This brief seeks the strain along [110] under uniaxial stress that brings the volume per atom of LiHg (CsCl type) to 17.353 Å³ within 0.004 Å³, using PBEsol in VASP 6.6.1. The available settings are limited to -1.5, -0.75, 0, +0.75 and +1.5 %.

At 0 %, the first result is 17.303 Å³. Current value: too low. As stretching a crystal usually gives it more volume, the search turns to +0.75 %, which returns 17.351 Å³. That is close enough to 17.353 Å³, and the search finishes here.